The question is which of 10 crystals that contain tungsten has a density of states near the Fermi level of 0.562 states/eV per atom within 0.010 states/eV per atom. To answer it, we calculate the density of states near the Fermi level with LDA in FLEUR, taking the candidates one by one. All crystal structures had first been relaxed with PBEsol, and the calculations were then carried out on those structures.

To steer the search we use the mean atomic mass, which is already known for every candidate, as shown in the table below.

```
candidate,mean atomic mass (u)
WSi (Cmmm),106.0
NbW4C5 (P-6m2),88.8
WMoN2 (Pmm2),77.0
CuIrWMo (Pmm2),133.9
TaW4 (R-3m),183.3
WMo3 (R-3m),117.9
Al5RuW2 (P4/mmm),75.5
BaSrW2O6 (Fm-3m),68.9
Ru3W2 (I4/mmm),134.2
WAs2 (I4/mmm),111.2
```

Within crystals that contain tungsten, earlier results show that a higher density of states near the Fermi level is mostly found together with a higher mean atomic mass, and we let this guide the choice. We start with WMoN2, whose density of states near the Fermi level comes out as 0.514 states/eV per atom. As the last result is too low, we pick WSi, whose mean atomic mass of 106.0 u is higher, and find 0.571 states/eV per atom. That falls within the tolerance, so the search ends here with this crystal after two runs.